Finding the strain along [0001] under uniaxial stress that gives WN (WC type) a chosen density

Our task is to find the strain along [0001] under uniaxial stress at which WN (WC type) has a density of 15.837 g/cm³, within 0.020 g/cm³. Calculations with optB88-vdW, run in CP2K, will answer it. The choice is restricted to 0, +1.5, +3 and +4.5 %, since these are the only settings at which a run can be made.

Our first calculation is made at 0 %. It gives 15.906 g/cm³. So far the value is too high. Physics gives a clear hint here: stretching a crystal usually lowers its density. Following that hint, we move to +3 % and obtain 15.714 g/cm³. Drawing a straight line through the last two results, we expect the target at roughly +1.1 %. We run at +1.5 %, the closest available setting, and obtain 15.827 g/cm³. This meets the tolerance, and no further runs are needed.

Here are all the runs from this section, arranged in the order in which they were performed.

```
strain (%)  density (g/cm³)
0                    15.906
3                    15.714
1.5                  15.827
```